**Target mean nearest-neighbour distance for NbMo7N8 (P3m1): search over strain along [0001] under uniaxial stress**

The strain along [0001] under uniaxial stress is sought at which NbMo7N8 (P3m1) has a mean nearest-neighbour distance of 2.1589 Å, to within 0.0010 Å. The mean nearest-neighbour distance is calculated with PBE using GPAW. Calculations are available only at the following settings: -3, -2, -1 and 0 %.

The search starts at -1 %, with a result of 2.1561 Å. It is known that stretching a crystal usually moves its atoms apart. As the value was too low, the search moved to 0 %, and the result was 2.1612 Å. The target of 2.1589 Å falls between the results for -1 % and 0 %, which are neighbouring settings. Both results miss it by more than the tolerance. The nearest is 0 %, which gives 2.1612 Å. On a straight line between the two, the target corresponds to roughly -0.5 %.